At which strain along [001] under uniaxial stress does the density of PdPt2IrSi4 (Pm) come to 11.12 g/cm³, within 0.01 g/cm³? This is answered by PBE calculations carried out in VASP 6.6.1. The settings available for runs are limited to -1.5, 0, +1.5 and +3 %.

The calculation at 0 % yields 11.06 g/cm³.

It is known that stretching a crystal usually lowers its density. With the current value too low, −1.5 % was therefore chosen next, and 11.12 g/cm³ was obtained.

This is within the tolerance, and the search ends.